Let's find the share of Zn replaced by Al at which the distance to the site's neighbours of Zn5Au (P-62m) hits 2.7567 Å, within 0.0020 Å. We use the unnamed code with r2SCAN for each run. Keep in mind that runs are possible only at 0, 3.33, 6.67 and 20 %, and at no other setting.

We begin at 0 %, which gives 2.7321 Å. Since the first run sat at one end of the range and its value was already too low, there is only one direction left to go. So we move to 3.33 %, which gives 2.7565 Å. This is close enough to 2.7567 Å, and we can stop after two runs.